### Target lattice parameter c of TiAlW (P-6m2): scan over pressure

Calculations with r2SCAN in the unnamed code were run for TiAlW (P-6m2) to find the pressure giving a lattice parameter c of 2.639 Å, within 0.002 Å. Calculations were possible only at 0, 2.5, 5 and 7.5 GPa, so the search was restricted to these settings.

Starting at 0 GPa, the calculation returned 2.675 Å. The next setting followed from physics: pressure usually shortens the lattice parameters. As the value was too high, we ran 5 GPa, which gave 2.651 Å. The last two runs, joined by a straight line, pointed to about 7.5 GPa. The next run was therefore made at 7.5 GPa, the nearest available setting, and gave 2.640 Å. The value fell within the tolerance around the target of 2.639 Å, which ended the search.